For B7P3N4 (R3m), find the biaxial strain in the (0001) plane at which the density comes to 3.243 g/cm³ within 0.008 g/cm³. Each run is a calculation with PBEsol in VASP. Only the following settings are available: -1.5, -0.75, 0, +0.75 and +1.5 %.

A first calculation at -0.75 % yields 3.282 g/cm³. So far the result is too high, and stretching a crystal usually lowers its density. This points to +0.75 % as the next setting. It gives 3.201 g/cm³. Next comes 0 %, the available setting nearest to -0.03 %, where a straight line through the last two runs reaches the target. It gives 3.241 g/cm³. Here the result meets the target of 3.243 g/cm³ within the tolerance, and the search is finished.

Listed below, in order of execution, are the runs described so far.

| strain (%) | density (g/cm³) |
|---|---|
| -0.75 | 3.282 |
| 0.75 | 3.201 |
| 0 | 3.241 |